Aim: the biaxial strain in the (0001) plane that brings the minimum direct gap of Sc2AlIn2N5 (R3m) to 1.59 eV, within 0.01 eV. Method: PBEsol in VASP. My calculations are restricted to the settings -1.2, 0, +1.2 and +2.4 %, so I cannot evaluate any value in between.

Run 1 is at +2.4 %. It gives 1.66 eV. The first run, at the extreme end of the available settings, gave a result that was too high, so only the settings on one side of it remain. I continue with 0 %, which gives 1.51 eV. From a straight line through the last two results, I expect the target near +1.3 %. At +1.2 %, the nearest setting I can use, the result is 1.59 eV. The result lies within the tolerance. I end the search after three runs.